### Target minimum direct gap for CdSe (wurtzite), varying the pressure

Goal: find the pressure at which the minimum direct gap of CdSe (wurtzite) reaches 1.26 eV, within 0.01 eV. Calculations with r2SCAN+D4 in VASP 6.6.1 answer this. Calculations are available at 0, 2, 4, 6 and 8 GPa and at no other settings.

The first run, at 0 GPa, gives 1.11 eV. 4 GPa comes next, because the first run, made at an extreme setting, gave too low a value and left settings on one side only. Result: 1.26 eV. This is within the tolerance, so the search ends.